## Biaxial strain in the (0001) plane and the volume per atom of Hf2InC (P6_3/mmc)

At which biaxial strain in the (0001) plane does the volume per atom of Hf2InC (P6_3/mmc) reach 18.794 Å³, within 0.070 Å³? Calculations with PET-MAD-S 1.6 in UPET answer this question. Calculations can only be run at 0, +1.5, +3 and +4.5 %.

With the first setting, 0 %, the value is 17.468 Å³. It is known that stretching a crystal usually gives it more volume. As the current value is too low, the next setting is +3 %, and it gives 18.336 Å³.

Drawing a straight line through the last two results puts the target near +4.6 %, so the next run is at +4.5 %. It gives 18.815 Å³. This meets the target: at +4.5 %, the value is 18.815 Å³, after three runs in total.